For 11 crystals that contain barium, the formation energy is computed candidate by candidate with MACE-MPA-0 in MACE until one reaches −1.7123 eV/atom within 0.1000 eV/atom. The volume per atom of the candidates, known from previous calculations, is listed below.

| candidate | structure | volume per atom (Å³) |
|---|---|---|
| BaSiSO2 | P4/mmm | 15.068 |
| BaSrIn2As2 | Pm | 31.237 |
| Ba3HfTi2O9 | Cmm2 | 13.935 |
| BaMn2As2 | I4/mmm | 20.475 |
| BaCuO2 | Pmma | 16.318 |
| BaSrTi2O6 | I4mm | 12.876 |
| Ba2YNbO6 | P4/mmm | 15.877 |
| BaMgZrHfO6 | I-4 | 13.628 |
| Ba2CdO3 | Pnma | 19.009 |
| Ba2HfTiO6 | P4/mmm | 14.023 |
| Ba2ZrHfN4 | P4mm | 18.560 |

For crystals that contain barium, a higher formation energy is mostly found together with a larger volume per atom, according to earlier results. Candidates are chosen accordingly.

The first candidate, BaSrTi2O6, gives a formation energy of −3.2553 eV/atom.

The last value lies below the target. Moving to a larger volume per atom, BaMn2As2 (20.475 Å³) is calculated, and −0.5853 eV/atom is obtained.

A linear estimate in volume per atom gives about 17.267 Å³. The best match left is BaCuO2 (16.318 Å³), with −1.6802 eV/atom.

The crystal therefore matches the target of −1.7123 eV/atom within tolerance, after three runs.